This search looks for the strain along [010] under uniaxial stress that brings the volume per atom of GeSnO4 (Cmmm) to 10.68 Å³, to within 0.02 Å³, using PBEsol in GPAW. Because runs can only be performed at -1.2, 0, +1.2 and +2.4 %, the question comes down to choosing among these settings.

A first calculation at +1.2 % yields 10.88 Å³. It is known that stretching a crystal usually gives it more volume. Since the value found so far is too high, the search shifts accordingly to −1.2 %, where the result is 10.67 Å³. This result is close enough to the target of 10.68 Å³, and the search stops.